For PbO (single layer), the question was which biaxial strain in its plane would bring the film height to 2.297 Å, within 0.005 Å. Runs with PBE in VASP were made to settle it. Runs could be carried out only at 0, +0.75, +1.5 and +3 %, so the search was restricted to these settings.

The search started with a run at 0 %, which gave 2.396 Å. With the first run at the end of the available range and its result too high, every remaining candidate lay on one side. We took +0.75 % next and obtained 2.373 Å. According to a straight line through the two latest points, the target lay near +3.23 %. A run at +3 %, as close to this as possible, gave 2.296 Å. This fell within the tolerance, so the search was complete after three runs.

Each of the runs above appears in the table below, listed in the order of calculation.

| strain (%) | height (Å) |
|---|---|
| 0 | 2.396 |
| 0.75 | 2.373 |
| 3 | 2.296 |